The question is which biaxial strain in its plane brings the maximum zone-centre phonon frequency without LO shift of PbSe (single layer) to 185.84 cm⁻¹, within 0.80 cm⁻¹. Each run uses PBEsol in VASP. Available settings for runs: 0, +1.2, +2.4 and +4.8 %, and none in between.

At 0 %, the result is 171.16 cm⁻¹. The first run used the extreme setting and gave a value that is too low, so only settings on one side remain. The next is +1.2 %, which gives 175.40 cm⁻¹. A linear estimate from the last two runs puts the target near +4.2 %. The closest setting, +4.8 %, yields 186.27 cm⁻¹. That meets the target of 185.84 cm⁻¹ within tolerance. The search stops here, after three runs.